This section identifies which of 10 crystals of space group Cmm2 reaches a band gap of 4.6 eV to within 0.2 eV. Each candidate is calculated in turn with WC in SIESTA. Structural relaxation had been carried out with PBEsol before the present calculations.

The mean atomic mass, known beforehand for all candidates, is given in the table below.

```
candidate,mean atomic mass (u)
Zr2HfTiO8,44.7
Li4Mg2SiSn,27.9
CaCdB4H16,9.6
MnCdB4H16,10.3
HfTi2NbO8,41.3
MgCdB4H16,8.9
CdCuB4H16,10.7
ZnCdB4H16,10.8
FeCo,57.4
Zr2HfNbO8,48.5
```

The choice of candidates follows a trend from earlier results for crystals of space group Cmm2: a higher mean atomic mass mostly comes with a smaller band gap. The calculation begins with ZnCdB4H16 and yields 3.7 eV. Since the result falls short of the target, the next candidate has a lower mean atomic mass. This is MgCdB4H16 (8.9 u), which gives 4.5 eV. With a result matching 4.6 eV, this crystal is the one sought, identified after two runs.